**Which of the crystals of space group R32 has the density I am after**

Goal: among 14 crystals of space group R32, one with a density of 13.30 g/cm³, within 0.50 g/cm³. I run PBEsol in VASP on the candidates one after the other.

Known beforehand for all candidates: the mean atomic mass, as follows.

```
candidate   mean atomic mass (u)
YAlO3                         33
RbBe2BO3F2                    22
W3P2C                        104
BaAl2RuO6                     39
VAlS3                         35
LaCo3B4O12                    28
TaMo2N3                       69
Au5Sn                        184
SrAl2SnO6                     36
TaW2N3                        98
Ge5Sn                         80
Mo3P2C                        60
Zr3Hf3C2N2                    86
In5Sn                        115
```

From what I have seen before for crystals of space group R32, the mean atomic mass and the density tend to rise together. I pick candidates on that basis. I started with BaAl2RuO6 and got 5.89 g/cm³. To bring the value up I chose W3P2C, whose mean atomic mass of 104 u is higher. Its result is 13.32 g/cm³. Good enough: this crystal meets the target, and it took two runs.